## Matching a wanted refractive index within crystals of space group P4/nmm

We search 8 crystals of space group P4/nmm for a refractive index of 2.5, within 0.1, calculating one candidate at a time with PBEsol in Quantum ESPRESSO.

Earlier calculations give the minimum direct gap of each candidate:

| candidate | minimum direct gap (eV) |
|---|---|
| NaLiSe | 2.40 |
| SrIF | 4.33 |
| PbIF | 1.83 |
| SrClF | 5.73 |
| SrCaF4 | 7.00 |
| CaClF | 5.52 |
| BaClF | 5.23 |
| NaLiTe | 2.29 |

The choice of candidate follows a pattern seen earlier for crystals of space group P4/nmm. Where the minimum direct gap is larger, the refractive index is mostly lower.

1. The calculation for CaClF, the first candidate, gives 1.8.
2. Since the value falls short of the target, PbIF follows, with a smaller minimum direct gap of 1.83 eV. It yields 2.5.

This result lies within the tolerance, which identifies the crystal being searched for.